The task is to find the share of Pb replaced by Sn that brings the formation energy of Pb6TeSe2S3 (C2/m) to −0.4848 eV/atom. A deviation of up to 0.0070 eV/atom is accepted. We use PBEsol in VASP. The available settings are 0, 33.3, 66.7, 83.3 and 100 %. No others can be used.

The first run, at 83.3 %, gives −0.4270 eV/atom. This is too high. One run does not show which way to go. So a second run is made at 33.3 %. It gives −0.4693 eV/atom. By a linear estimate from the last two runs, the target lies near 15 %. The closest setting is 0 %. Its result is −0.5020 eV/atom. Two neighbouring settings, 0 % and 33.3 %, bracket the target of −0.4848 eV/atom. Their results both fall outside the tolerance. No other settings lie between them. The best is 33.3 %, with −0.4693 eV/atom. Interpolating in a straight line gives about 18 %.